The question here is which of 12 crystals that contain germanium has a band gap of 2.096 eV, within 0.200 eV. The band gap is calculated for one candidate at a time with HSE06 in VASP. Relaxed structures were taken from a prior step with PBEsol. Already known for all candidates, the mean atomic mass is collected in the table below.

<table>
<tr><th>candidate</th><th>structure</th><th>mean atomic mass (u)</th></tr>
<tr><td>SiGe2PbN4O2</td><td>P1</td><td>46.9</td></tr>
<tr><td>Si4Ge3Sn</td><td>Pm</td><td>56.1</td></tr>
<tr><td>MgAg2GeS4</td><td>I-42m</td><td>55.1</td></tr>
<tr><td>Li2GeN2</td><td>I4/mmm</td><td>22.9</td></tr>
<tr><td>GeS</td><td>Pnma</td><td>52.3</td></tr>
<tr><td>GeSn3Se4</td><td>R3m</td><td>93.1</td></tr>
<tr><td>ZrGe3O8</td><td>Pm</td><td>36.4</td></tr>
<tr><td>Hf2GeO6</td><td>C222</td><td>58.4</td></tr>
<tr><td>GeSn3Te2Se2</td><td>Cm</td><td>105.2</td></tr>
<tr><td>Ge2SnTe2Se</td><td>Cm</td><td>99.7</td></tr>
<tr><td>Si7Ge</td><td>P-43m</td><td>33.7</td></tr>
<tr><td>LaTaGe2O8</td><td>I-4m2</td><td>49.4</td></tr>
</table>

For crystals that contain germanium, earlier results indicate that a higher mean atomic mass usually comes with a smaller band gap. The search uses this as a guide.

A first calculation for Si7Ge yields 0.970 eV.

Too low a result points to a lower mean atomic mass, and Li2GeN2, at 22.9 u, is calculated next, yielding 2.183 eV.

The tolerance is satisfied, which identifies this crystal as the one the search was looking for.